We determine the pressure at which Mo (bcc) has a volume per atom of 15.1 Å³. The tolerance is 0.1 Å³. Calculations use TPSS as implemented in VASP 6.6.1. Calculations are available only at 0, 5, 10 and 20 GPa.

Our first run uses 0 GPa and returns 15.7 Å³. The result to date is too high. The next step follows from the fact that pressure lowers the volume per atom. Setting 5 GPa gives 15.4 Å³. A linear estimate places the target near 10.0 GPa. The closest available setting is 10 GPa. The run gives 15.1 Å³. This is within the tolerance, so no further run is needed.